Among 9 crystals of space group P-4m2 that contain oxygen, we look for one whose minimum direct gap comes to 6.04 eV, allowing 0.03 eV. The minimum direct gap is obtained with HSE06 in VASP 6.6.1, candidate by candidate. The structures used here are those obtained from a preceding relaxation with r2SCAN. Already available for all candidates is the mean atomic mass, listed in the following table.

```
candidate  mean atomic mass (u)
YNbO4                      41.0
ScNbO4                     33.6
LuNbO4                     55.3
Al2CO                      20.5
ZrHfO4                     55.6
YTaO4                      55.6
Hf3TiO8                    59.3
HfTiO4                     48.4
LaNbO4                     49.3
```

Earlier results for crystals of space group P-4m2 that contain oxygen show that those with a higher mean atomic mass mostly have a larger minimum direct gap. This trend guides the choice of candidates.

We begin with Al2CO, which gives 2.33 eV.

The result lies below the target. The next candidate therefore has a higher mean atomic mass, namely ZrHfO4 at 55.6 u, and gives 6.04 eV.

The crystal sought is therefore this one, found within the tolerance of the target after two runs.